What biaxial strain in the (110) plane puts the mean nearest-neighbour distance of GaN (zinc blende) at 1.9609 Å? Within 0.0010 Å is good enough. We try settings one by one with PET-OMAD-S in UPET. Runs are possible at 0, +1, +2 and +3 %. That's the full list.

We start at 0 %. That gives 1.9482 Å. Our value is too low. Because stretching a crystal usually moves its atoms apart, the next step is +1 %. It gives 1.9533 Å. We're closer, but not there yet. Keep going, to +2 %. That gives 1.9585 Å. That step went the right way, but not far enough. So we go further, to +3 %. We get 1.9636 Å. Between +2 % and +3 % there is nothing else to try. The target 1.9609 Å lies between them, yet both results miss the tolerance. We report +2 %, with 1.9585 Å, as the closest. A straight line between the two suggests +2.5 %.